**Searching crystals that contain gallium for a given bulk modulus**

The search covers 13 crystals that contain gallium. For each candidate, MACE 0.3.16 calculates the bulk modulus with MACE-MPA-0. The target is 191 GPa, with a tolerance of 5 GPa.

The following table lists the formation energy of each candidate. These values come from earlier calculations.

\begin{tabular}{lr}
\hline
candidate & formation energy (eV/atom) \\
\hline
ScGaCu2O4 (P-31m) & -1.959 \\
Sc2Ga3In3O12 (R3) & -2.270 \\
GaCuTeSe (Cc) & -0.395 \\
LaYGa2O6 (P4/mmm) & -2.685 \\
Ga6CoIr (Pmn2\_1) & -0.326 \\
GaTlAsP (I-4m2) & -0.082 \\
GaInSb2 (C222) & 0.006 \\
V12GaSi3 (Fm-3) & -0.399 \\
Ga2InC2 (I4/mmm) & 0.869 \\
GaAlN2 (P-4m2) & -0.989 \\
Al4Ga2SbAs4P (C222) & -0.395 \\
ScAl2GaSe6 (R3) & -0.868 \\
ScAl3Ga2B2N8 (Cm) & -0.980 \\
\hline
\end{tabular}

Earlier results cover crystals that contain gallium. They show that a higher formation energy mostly comes with a lower bulk modulus. The workflow uses this to pick candidates.

GaTlAsP is calculated first. It gives 58 GPa. Since the value is too low, the next crystal needs a lower formation energy. LaYGa2O6 has a formation energy of -2.685 eV/atom. Its calculated value is 187 GPa. The sought crystal has been found. No further candidates are checked.